The question was which of 14 crystals of space group R-3m would give a volume per atom of 32.229 Å³, with a tolerance of 0.900 Å³. Candidates were calculated one after the other with MACE-MPA-0 in MACE.

The known mean atomic mass of each candidate is given below.

```
candidate,mean atomic mass (u)
Na4Tl2SeC,74
Al4Ni,33
NaTiO2,26
TiVC2,31
ZrTi3N4,36
MgSiN2,20
RuMo,99
LaTlSe2,125
AlTl,116
Mg6ZnSe7,55
Ca2N,31
CaTi4O8,28
CdNiO2,51
RbGdSe2,100
```

Previous results for crystals of space group R-3m pointed to a larger volume per atom in those with a higher mean atomic mass, and this served as the guide for the search. NaTiO2 was taken first, and its volume per atom came out at 10.944 Å³. That was too low, so a crystal with a higher mean atomic mass came next: AlTl, whose mean atomic mass was 116 u. It gave 24.553 Å³. Since the value was too low, the next candidate had a higher mean atomic mass. This was LaTlSe2, with a mean atomic mass of 125 u, and it gave 33.067 Å³. This crystal met the requirement, and no further candidates were checked.